The aim is to find the share of Ga replaced by Sn at which the lattice parameter a of AlGa5Sb5As (Cm) equals 16.12 Å, within a tolerance of 0.01 Å. The calculations use PET-OMat-S in UPET 0.3.1. The set of settings at which calculations were possible is limited to 0, 6.67, 10 and 20 %.

At 20 %, the initial run yields 16.26 Å. A value that is too high at an extreme setting leaves only one direction open. Accordingly, 10 % was examined next, and it gave 16.20 Å. The direction was correct but the step too small. A further run at 0 % yields 16.12 Å. The target is thus reached within the tolerance, and the search ends here.